The question here is at which pressure the change in volume per atom of TaVSe5 (I4mm) reaches -37.0 %, within 2.0 %. We answer it with PET-OMAD-S calculations in UPET 0.3.1. The choice is limited to 1.5, 3, 4.5 and 6 GPa. Runs at other settings are not possible.

A first run at 3 GPa yields -7.8 %. The value is above the target. With only one point we cannot tell the direction, so we try 1.5 GPa next and get -3.7 %. That step moved away from the target. The next run is at 6 GPa, on the other side, and gives -36.8 %. The result lies within the tolerance, which completes the search after three runs.

The following table gathers the runs described so far, in the sequence in which they were made.

| pressure (GPa) | change in volume (%) |
|---|---|
| 3 | -7.8 |
| 1.5 | -3.7 |
| 6 | -36.8 |